I wanted to find the biaxial strain in the (0001) plane at which Se (P3_221) has a density of 5.49 g/cm³ (tolerance 0.01 g/cm³), so I ran SIESTA 5.4.2 with PBEsol+D3 at several settings. Runs are possible only at -1.6, -0.8, 0, +0.8 and +1.6 %.

I started at 0 % and got 5.55 g/cm³.

The value so far was too high. Since stretching a crystal usually lowers its density, I knew which side to go to, and the next run at +1.6 % gave 5.43 g/cm³.

A linear estimate from the two latest runs gives about +0.80 %. The nearest available setting is +0.8 %, and there the result was 5.49 g/cm³.

This meets the target of 5.49 g/cm³ within the tolerance, and I ended the search after three runs.